It is asked at which biaxial strain in the (001) plane the band gap of SrCaSi (Pnma) reaches 0.286 eV, within 0.007 eV. The question is answered by calculations with PBEsol in VASP. The settings open to calculation are restricted to -1, 0, +1 and +2 %.

The search is begun at 0 %, where 0.347 eV is obtained. The value obtained is too high. To establish which way to go, a further run is carried out at -1 %, which yields 0.283 eV. The tolerance is thereby met, and no further runs are needed. Interpolation between the runs places the exact value of 0.286 eV at about -0.95 %.